### Films with (11-20) faces: looking for a suitable electron affinity

Among 12 films with (11-20) faces, the aim was to find one whose electron affinity is 3.93 eV, give or take 0.09 eV. Each candidate was calculated in turn with PBE0@PBE, using GPAW 26.7.0. For the geometries, I used structures that had been relaxed with PBEsol beforehand.

The candidates' band gaps, from calculations done earlier, are set out in this table:

| candidate | crystal structure | film | band gap (eV) |
|---|---|---|---|
| Al2InAsP2(11-20) | P3m1 | 4.0 Å | 3.41 |
| BeO(11-20) | wurtzite | 10.8 Å | 8.37 |
| Li2TaNbO6(11-20) | R-3 | 5.2 Å | 6.06 |
| Zn2PI(11-20) | P3m1 | 8.1 Å | 3.55 |
| In2AsP(11-20) | P3m1 | 6.3 Å | 2.35 |
| YAlN2(11-20) | P3m1 | 6.9 Å | 3.58 |
| Si3Ge(11-20) | R3m | 3.9 Å, H-capped | 3.53 |
| MgCdTe2(11-20) | P3m1 | 9.2 Å | 3.52 |
| LiNbO3(11-20) | R3c | 10.3 Å | 5.75 |
| Ca2BrCl3(11-20) | P-6m2 | 7.1 Å | 6.18 |
| GaN(11-20) | wurtzite | 4.8 Å | 3.28 |
| GeTe(11-20) | R3m | 6.2 Å | 1.36 |

Among films with (11-20) faces, a larger band gap usually goes with a smaller electron affinity, at least in earlier results. That steered which candidates I picked. The first candidate was In2AsP(11-20), with an electron affinity of 3.69 eV. The value falls short, which calls for a smaller band gap. GeTe(11-20), with 1.36 eV, gave 3.92 eV. So this is the crystal in question, and the search ended after two runs.